# Control of minimum direct gap in PbI2 (CdI2 type) by biaxial strain in the (0001) plane

We determine the biaxial strain in the (0001) plane at which the minimum direct gap of PbI2 (CdI2 type) reaches 3.099 eV to within 0.005 eV, using G0W0@PBE calculations in VASP 6.6.1. The geometries used here were obtained from earlier relaxations with rev-vdW-DF2. The settings considered here are limited to -3, -1.5, 0, +1.5 and +3 %.

An initial run at 0 % yields 3.070 eV. This falls short of the target, and a single run does not indicate the direction of change, so a second run is performed at +1.5 %, giving 3.049 eV. A linear estimate based on the last two runs places the target near -2.1 %. The closest setting available is -1.5 %, which yields 3.099 eV. As this matches 3.099 eV within the tolerance, the procedure is complete after three runs.